Finding the pressure for a target density in Si7C9 (Pmm2)

We look for the pressure that brings the density of Si7C9 (Pmm2) to 2.360 g/cm³ (tolerance 0.006 g/cm³), calculating with rVV10 in the unnamed code. Settings available for runs: 0, 0.5, 1, 1.5 and 2 GPa. Intermediate values are not covered.

At 0 GPa, the calculation gives 2.269 g/cm³.

Pressure raises the density. With the value so far too low, the search continues at 0.5 GPa, which yields 2.303 g/cm³.

The last two runs, joined by a straight line, point to about 1.34 GPa. The closest setting we can use is 1.5 GPa, giving 2.362 g/cm³.

With this result inside the tolerance, the search is complete.